Finding the strain along [001] under uniaxial stress at which TiVO4 (Cmmm) reaches a target volume per atom

The task is to tune the strain along [001] under uniaxial stress for TiVO4 (Cmmm) until its volume per atom is 10.32 Å³, give or take 0.01 Å³. Each run is a PBE calculation in Quantum ESPRESSO 7.5. The setting is limited to a fixed set. It can take -3, -2, -1 and 0 %, and nothing in between.

At 0 %, the first run gives 10.37 Å³. So far the value is too high. Physics helps here: stretching a crystal usually gives it more volume. The next run therefore uses -2 % and gives 10.29 Å³. From the last two runs, a linear estimate gives about -1.2 %. The closest setting we can use is -1 %. This gives 10.33 Å³. The result lies within the tolerance, so the search is over.